### Searching crystals that contain sulfur for a given minimum direct gap

The aim is to find, among 12 crystals that contain sulfur, one with a minimum direct gap of 1.86 eV, within 0.06 eV. Candidates are calculated one by one with HSE06 in VASP 6.6.1. The crystal structures were relaxed beforehand with PBE.

For every candidate the mean atomic mass is known in advance:

| candidate | structure | mean atomic mass (u) |
|---|---|---|
| Sc2ZrS2N2 | P-6m2 | 39.0 |
| CdHg2S3 | P3m1 | 101.6 |
| HfZnTl2S4 | C2/m | 97.6 |
| Mg2ZnCd3Se5S | P3m1 | 73.2 |
| CdZnS2 | P6_3mc | 60.5 |
| CdHg4S5 | I-4m2 | 107.5 |
| OsS2 | Pa-3 | 84.8 |
| ZnCd3Sn2Se5S | P3m1 | 88.9 |
| PtPb3S8 | R-3m | 89.4 |
| Ge4SN4O | Cm | 39.5 |
| Mg2HgTe2S | P3m1 | 89.4 |
| NaLiS2 | P6_3/mmc | 23.5 |

For crystals that contain sulfur, earlier results link a higher mean atomic mass to a smaller minimum direct gap in most cases, which helps pick the next candidate.

Starting with CdZnS2 gives 2.41 eV.

Since the value is too high, Mg2ZnCd3Se5S is tried next for its higher mean atomic mass of 73.2 u. It gives 1.88 eV.

The result lies within the tolerance, so this is the crystal being sought.